**Which of the crystals of four elements has the volume per atom I want?**

Which of 11 crystals of four elements has a volume per atom of 10.199 Å³, within 0.600 Å³? I calculated the volume per atom with PBE in SIESTA 5.4.2, one candidate at a time.

Each candidate's mean atomic mass was available before the search:

\begin{tabular}{lrr}
\hline
candidate & structure & mean atomic mass (u) \\
\hline
Ba4ICl3F4 & I4mm & 72 \\
Cs2InBiBr6 & Fm-3m & 107 \\
LiY3Mg2Pd2 & R-3m & 67 \\
NaCrWS4 & P2/m & 55 \\
RbScRu2O6 & I-42m & 43 \\
Ba2SrZr3O9 & P4/mmm & 52 \\
Ti2SnPbO6 & Fm-3m & 52 \\
PdPtBiI & P3m1 & 159 \\
LaYAl2O6 & R32 & 38 \\
Ga3SbAsP & Cm & 73 \\
ScAlGaN3 & Imm2 & 31 \\
\hline
\end{tabular}

To pick the next candidate, I leaned on a pattern seen in earlier results for crystals of four elements: where the mean atomic mass is higher, the volume per atom is mostly larger as well.

1. The search opens with PdPtBiI, whose volume per atom turns out to be 24.193 Å³.
2. The result is above the target, so I picked Cs2InBiBr6, whose mean atomic mass is lower at 107 u. It gives 41.265 Å³.
3. The result for Cs2InBiBr6 moved away from the target, against the rule of thumb, so the mean atomic mass is not all that counts. I carried on with the search. Since the value is too high, I chose ScAlGaN3, with a mean atomic mass of 31 u, which is lower. The result is 10.067 Å³.

That meets the target of 10.199 Å³, so this crystal is the one.